I looked for the biaxial strain in the (0001) plane at which the density of Ga2SbP (R3m) hits 5.25 g/cm³ (tolerance 0.01 g/cm³), using PBEsol in VASP. Runs are only available at -3, -2, -1 and 0 %.

First run at 0 %, result 5.02 g/cm³. The value is too low, and since stretching a crystal usually lowers its density, the next run uses -1 %. It gives 5.09 g/cm³.

Drawing a straight line through the last two results gives about -3.3 %. At -3 %, the closest setting, the result is 5.25 g/cm³. That is close enough, so the search stops after three runs.